This section determines the pressure at which TaNbV2Si4 (Pmmm) attains a density of 7.771 g/cm³, within 0.030 g/cm³, using PBEsol calculations carried out in VASP. Calculations are available at 0, 4, 8 and 16 GPa and at no other settings.

Starting at 0 GPa gives a value of 7.192 g/cm³. It is known that pressure raises the density. Given a value that is too low, the search turns to 8 GPa, where the result is 7.496 g/cm³. The linear estimate from the last two runs is about 15.2 GPa, and the nearest available setting, 16 GPa, yields 7.767 g/cm³. With this result inside the tolerance, the search stops here, having taken three runs.